At which share of Cd replaced by Mg does the band gap of Cd6Te5Se (Cm) come to 1.39 eV, within 0.08 eV? We answer this with calculations using PBEsol+D3(BJ) in GPAW 26.7.0. All structures used here had first been relaxed with PBEsol. Calculations were possible only at 0, 33.3, 50, 83.3 and 100 %.

The first run, at 33.3 %, gives 0.98 eV. The value is below the target. With only one run we cannot tell which direction helps, so we try 83.3 % as well, which gives 1.88 eV.

A straight line through the last two runs reaches the target at about 56 %. The nearest available setting is 50 %, which gives 1.38 eV. With this result inside the tolerance, we can stop the search.